Looking for the right minimum direct gap among crystals that contain tellurium

Out of 11 crystals that contain tellurium, which one has a minimum direct gap of 0.781 eV, within 0.040 eV? We calculate minimum direct gap one candidate at a time with PBEsol in GPAW 26.7.0.

The table below collects the formation energy of the candidates, as found in earlier calculations.

```
candidate	structure	formation energy (eV/atom)
AlGaCdTe2S2	C2	-0.577
Zn5Te4Se	Cm	-0.446
ZnCd2Te3	P3m1	-0.371
Li3TaTe2Se2	Cmm2	-0.778
Mg4TeSe3	P3m1	-1.104
Cd4Te3Se	I-42m	-0.421
Sr4Te3Se	Pm-3m	-1.786
MgZn3Te4	I-42m	-0.495
Cd3Te2S	I-4m2	-0.438
ZnCd2Te2S	I-4m2	-0.451
ZnCd2Te3	Cmc2_1	-0.378
```

Here's a helpful pattern: among crystals that contain tellurium, the formation energy and the minimum direct gap tend to move in opposite directions. A higher formation energy mostly means a smaller minimum direct gap.

The first candidate is Li3TaTe2Se2, which gives 2.308 eV. Since the result is above the target, we pick ZnCd2Te3 (P3m1) with its higher formation energy of −0.371 eV/atom. That gives 0.686 eV. From a straight line through the last two results, the target sits at about −0.395 eV/atom in formation energy. Nearest of the remaining candidates is ZnCd2Te3 (Cmc2_1) (−0.378 eV/atom), which gives 0.778 eV. This crystal fits, and the search ends after three runs.